To find a crystal with a formation energy of -0.3779 eV/atom (tolerance 0.0900 eV/atom) among 11 crystals of space group P4/mmm that contain ruthenium, we calculated candidates individually with MACE-MPA-0 in MACE 0.3.16. Earlier calculations provide the mean nearest-neighbour distance for every candidate, as given below.

| candidate | mean nearest-neighbour distance (Å) |
|---|---|
| SrRuSO2 | 2.2749 |
| CaRuSO2 | 2.2328 |
| BaSr2Ru3O9 | 2.1574 |
| KLaTiRuO6 | 2.1315 |
| BaRuSO2 | 2.3246 |
| Nb2CoRu | 2.7087 |
| HfRu2Ge | 2.6871 |
| La2ScRuO6 | 2.1728 |
| CaRu2PbO6 | 2.1392 |
| Ca2RuSnO6 | 2.1539 |
| Nb2PtRu | 2.7962 |

Among crystals of space group P4/mmm that contain ruthenium, a larger mean nearest-neighbour distance has mostly gone with a higher formation energy in earlier results. The search was guided by this relation.

We began with CaRuSO2, whose formation energy comes out as -1.3288 eV/atom. The result falls short of the target. Moving to a larger mean nearest-neighbour distance, we calculated HfRu2Ge (2.6871 Å) and obtained -0.5582 eV/atom. Following the linear estimate of about 2.7934 Å for the mean nearest-neighbour distance, the next candidate was Nb2PtRu (2.7962 Å), which yields -0.3724 eV/atom. No other candidates were needed, because this crystal meets the target of -0.3779 eV/atom within the tolerance.